### Share of Cl replaced by Br and the volume per atom of Ca2AsCl (P3m1)

We seek the share of Cl replaced by Br for which the calculated volume per atom of Ca2AsCl (P3m1) equals 31.0 Å³ within 0.1 Å³. All runs use PET-OMat-S in UPET. Calculations are available only at the following settings: 0, 33.3, 66.7 and 100 %.

A first calculation at 100 % gives 32.2 Å³.

An extreme setting was used first, and the value it produced is above the target. Because no setting lies further out, the search proceeds inward to 33.3 %, which gives 31.1 Å³. The result lies within the tolerance of the target value, and the search stops after two runs.